At which biaxial strain in the (0001) plane does the volume per atom of TiAl2CoNi2 (P3m1) come to 12.38 Å³, within a tolerance of 0.04 Å³? To answer this, a series of WC calculations was run in GPAW 26.7.0. Calculations are available only at 0, +1, +2 and +3 %, so the answer can be given only in terms of these settings.

Starting at 0 %, the first run returns 12.11 Å³. The present value is too low. Given that stretching a crystal usually gives it more volume, the appropriate step is towards +1 %, and the run at that setting returned 12.28 Å³. From a straight line through the last two results, the target should be reached at about +1.6 %, and the run at the nearest available setting, +2 %, yields 12.46 Å³. Since the target of 12.38 Å³ falls between the results at +1 % and +2 %, two adjacent settings, and neither is within the tolerance, the search concludes without a match. The nearer of the two is +2 %, which gave 12.46 Å³, and a linear interpolation suggests that the target would be reached near +1.6 %.